Which of 12 crystals that contain cobalt has a shear modulus of 133 GPa, within 3 GPa? The shear modulus is calculated with PET-OMat-S in UPET, one candidate at a time.

For the candidates, earlier calculations provide the volume per atom listed here.

```
candidate              volume per atom (Å³)
Ti4CoPt3Si8 (Pm)                      15.29
Co2PtIr (C2/m)                        13.31
Co2Sb2PS (Pm)                         16.98
In2CoNi2 (P3m1)                       16.03
Fe3CoB4 (C222_1)                       7.94
Fe7Co (Pmmm)                          10.63
Mn4FeCo4Ni4Cu3 (I4mm)                 11.58
CoNiCuAgSn4 (Pm)                      19.29
Fe3CoCuPd (Amm2)                      12.31
Co3PtSi2Ge2 (Pm)                      13.44
CoNi2Cu2 (I4/mmm)                     11.19
Co2Cu (CdI2 type)                     11.17
```

Among crystals that contain cobalt, a larger volume per atom has mostly gone with a lower shear modulus in earlier results. The search uses this as a guide.

Starting with Co2Cu, the shear modulus comes out as 78 GPa. Fe3CoB4 follows, as its volume per atom of 7.94 Å³ is smaller and the last result was too low. The result is 134 GPa. At 134 GPa, Fe3CoB4 meets the target. In total, two runs were made.